I looked for the pressure at which Al2Ga6Te3Se3S2 (Pm) has a lattice parameter c of 15.5149 Å, allowing 0.0500 Å either way, using MACE-MPA-0+D3(BJ) in MACE 0.3.16. Only the settings 0, 1.5, 3, 4.5 and 6 GPa can be run, and no values in between.

I began at 0 GPa, which gave 16.1085 Å. It is known that pressure usually shortens the lattice parameters. As the value was too high, the next run used 1.5 GPa, and the result was 15.7571 Å. The last two runs, joined by a straight line, suggest about 2.5 GPa. At 3 GPa, the nearest setting available, the result was 15.4937 Å. As this is within the tolerance, no further runs were needed. The search took three runs in total.